This search goes through 10 crystals of four elements to find one with an elastic constant C44 of 38.93 GPa within 2.00 GPa. Candidates are calculated one by one using vdW-DF-cx in SIESTA 5.4.2.

The table below lists the volume per atom of each candidate, taken from earlier calculations.

```
candidate	volume per atom (Å³)
Sc2GaInSe6 (R3)	24.09
BaNb2PbO6 (Fm-3m)	13.55
TiPbSO2 (P4/mmm)	15.24
CdHgSeS (P3m1)	26.72
Sc2AlInN4 (P4/mmm)	11.15
KLaSn2O6 (P4/mmm)	13.85
Cu2ZnSnS4 (I-42m)	19.93
LiMgPdSn (F-43m)	17.15
GePbSeS (R3m)	24.54
Sn2PbSe2S (P3m1)	27.12
```

The choice is guided by what earlier results show for crystals of four elements: where the volume per atom is larger, the elastic constant C44 is mostly lower.

We start with KLaSn2O6, which gives 69.08 GPa. To bring the result down, we choose Cu2ZnSnS4, whose volume per atom of 19.93 Å³ is larger. Its result is 39.66 GPa. That matches the target within the tolerance, and the search ends with this crystal.